We set out to find which pressure gives AlRu (CsCl type) a Fermi velocity of 5.537 ×10⁵ m/s, within 0.010 ×10⁵ m/s, by calculating with PBE in VASP. The calculations can only be run at a fixed set of settings, however: 0, 2.5, 5 and 10 GPa.

At 5 GPa, the starting point, the result is 5.605 ×10⁵ m/s. So far the value is too high, and with a single run there is no telling which direction helps. At 10 GPa, the second run gives 5.745 ×10⁵ m/s. On a straight line through the last two points, the target falls at about 2.6 GPa. The closest setting we can use is 2.5 GPa, and it yields 5.531 ×10⁵ m/s. That lies within the tolerance, and no further runs are needed.